Below, the thickness of a film with (111) faces is varied for NiSi2 (fluorite) until its mean nearest-neighbour distance lies within 0.0005 Å of 2.3307 Å. The calculations were done in Quantum ESPRESSO with PBE. Calculations are available only at the following settings: 6.3, 9.4, 12.6 and 15.7 Å.

At 6.3 Å, the first run gives 2.3296 Å. The first run was made at an extreme setting, and the result was below the target. Only one side of the range is left to try. With 12.6 Å the value is 2.3370 Å. With the target somewhere between the results at 6.3 Å and 12.6 Å, the next run goes to 9.4 Å and gives 2.3310 Å. This meets the target within the tolerance. In total the search took three runs.

The runs described so far are summarised below, in the order in which they were made.

| thickness (Å) | mean nearest-neighbour distance (Å) |
|---|---|
| 6.3 | 2.3296 |
| 12.6 | 2.3370 |
| 9.4 | 2.3310 |